### Screening crystals that contain hafnium for a given band gap

The aim is to find, among 11 crystals that contain hafnium, one whose band gap equals 1.365 eV within 0.070 eV. Candidates are calculated one at a time with SCAN, using VASP. The geometries entering these calculations had been relaxed with r2SCAN+D3(BJ).

The table below gives the known mean atomic mass for every candidate.

```
candidate            mean atomic mass (u)
HfPt2S6 (P-31m)                      84.6
HfSeS (C2/m)                         96.5
ZrHf2TiSe6S2 (Cm)                    86.2
HfPtTe4 (P2/m)                      147.3
HfSnTe2Se2 (Pm)                     118.4
ZrHfTi2S8 (P2/m)                     51.8
ZrHf2TiBr4N4 (Fmm2)                  72.6
ZrHf2Se4S2 (Cm)                      92.0
HfTeS (C2/m)                        112.7
ZrHfTi2Te8 (P2/m)                   115.5
ZrHfBr8 (P2)                         90.9
```

Earlier results for crystals that contain hafnium link a higher mean atomic mass to a smaller band gap in most cases, and the candidates are chosen accordingly.

ZrHfTi2Te8 is calculated first and gives a band gap of 0.000 eV. The value is too low. We therefore turn to HfPt2S6, whose mean atomic mass is lower at 84.6 u, and obtain 1.345 eV. This matches the target of 1.365 eV, so the search ends with this crystal.